For Al2O3 (R-3c), we look for the strain along [0001] under uniaxial stress at which the band gap comes to 5.33 eV within 0.03 eV. All runs use PBE and are done in VASP. Runs can be done at 0, +1.5, +3 and +4.5 %, but not at any setting in between or beyond.

A first calculation at 0 % yields 5.85 eV.

Starting at one end of the range gave a value above what we want. From here the search can only go one way, so we try +3 %. The result is 5.55 eV.

A straight line through the last two runs reaches the target at about +5.2 %. The nearest available setting is +4.5 %, which gives 5.35 eV.

That is close enough to the target of 5.33 eV, so the search ends after three runs.